This section identifies which of 12 crystals that contain niobium has an effective hole mass of 0.6 mₑ, within 0.1 mₑ. The effective hole mass is calculated for one candidate at a time with PBEsol in VASP. The minimum direct gap of every candidate is known from earlier calculations and is given in the following table.

```
candidate     structure  minimum direct gap (eV)
TaNbSe5            Pmm2                    0.681
NbGaPb2O6          Amm2                    2.035
Nb2Sn2Pb4O13       Imm2                    1.851
Nb2SnPb3O9           Cm                    1.433
NbVO5                Cc                    2.131
Na2NbSbO6        P4/mmm                    1.828
TaNbAg2O6          P4/m                    1.079
Sr3ScNbO7          I4mm                    0.575
LuNbSiGeO8        I-4m2                    3.148
NbAlO4           P2_1/c                    2.217
Lu3NbO7            Pnma                    2.841
YTaNbInO8            P2                    3.467
```

In earlier work on crystals that contain niobium, crystals with a larger minimum direct gap were mostly found to have a larger effective hole mass. The search uses this tendency to select candidates. The search begins with YTaNbInO8, whose effective hole mass comes out as 1.8 mₑ. As the result exceeds the target, the next candidate has a smaller minimum direct gap. This is NbAlO4, at 2.217 eV, which gives 1.6 mₑ. This is too high, so a crystal with a smaller minimum direct gap is taken next: TaNbAg2O6, whose minimum direct gap is 1.079 eV. It gives 0.7 mₑ. This crystal thus meets the target of 0.6 mₑ within the tolerance and ends the search after three runs.